### Search for the share of I replaced by Cl that gives KI (rock salt) the wanted mean nearest-neighbour distance

Calculations with PBE+D3(BJ) (ABINIT) were used to establish which share of I replaced by Cl brings the mean nearest-neighbour distance of KI (rock salt) to 3.317 Å, with a tolerance of 0.020 Å. Runs are restricted to 0, 25, 50, 75 and 100 %.

The first run, at 50 %, gives 3.356 Å. To see which way to move from a value that is too high, the setting is changed to 100 %, where the result is 3.140 Å.

A run at 75 %, between 50 % and 100 %, whose results enclose the target, gives 3.254 Å. Although 3.317 Å falls between the results for the neighbouring settings 50 % and 75 %, neither comes within the tolerance. Of the two, 50 % is closer, giving 3.356 Å. Interpolating linearly between them places the target at about 60 %.

For reference, the runs discussed above are summarized below in chronological order.

```
share replaced (%)  mean nearest-neighbour distance (Å)
50                                                3.356
100                                               3.140
75                                                3.254
```